At what shear strain between [1-100] and [11-20] is the minimum direct gap of Hg3AsSe4I (P6_3mc) equal to 1.176 eV, within 0.005 eV? We answer with PBE+D3(BJ) runs in VASP 6.6.1. Only the settings 0, +1.12, +2.25 and +3.38 % can be used for runs.

A first run at +2.25 % yields 1.145 eV.

Too low. A single run does not tell the direction, so we try +1.12 % as well and get 1.175 eV.

This lies within the tolerance, so the search ends after two runs.